Goal: find the biaxial strain in the (0001) plane at which the strain normal to the plane of Si3Ge2 (R3m) reaches -0.4 %, within 0.1 %. Calculations with PBE in Quantum ESPRESSO 7.5. Runs are possible only at -2.4, -1.2, +1.2 and +2.4 %.

Run 1: -2.4 %, result 0.9 %.

As a crystal that is stretched in a plane usually gets thinner across it, a value that is too high calls for a step toward +1.2 %. That run gives -0.4 %. This is within tolerance of the target, so the search ends.